We seek the biaxial strain in the (0001) plane for which the calculated band gap of HfAsI (P3m1) equals 1.80 eV within 0.02 eV. All runs use GLLB-SC in GPAW. All calculations used structures previously relaxed with PBE+D3(BJ). Calculations are available only at the following settings: -2, -1, 0, +1 and +2 %.

The first run, at 0 %, gives 1.97 eV.
With the value above the target and no trend yet known, the next run is at +1 %. It yields 1.98 eV.
Since the last step led away from the target, the next run is at −2 %, on the other side. It yields 1.61 eV.
With the target enclosed by the runs at −2 % and 0 %, we run at −1 %, which lies between them, and obtain 1.79 eV.
The result lies within the tolerance of the target value, and the search stops after four runs.